This entry records a search for the biaxial strain in the (0001) plane at which Nb3CN2 (P-6m2) attains a density of 8.34 g/cm³ to within 0.03 g/cm³, using PBE in VASP. For this question the available runs cover -4.5, -3, -1.5 and 0 % only.

The first run, at 0 %, gives 7.93 g/cm³.

Given that stretching a crystal usually lowers its density, a result that is too low calls for a move toward -3 %. The run there gives 8.35 g/cm³.

This meets the target of 8.34 g/cm³ within the tolerance, and the search is complete.

Between the runs, the value should pass through exactly 8.34 g/cm³ at about -2.93 %.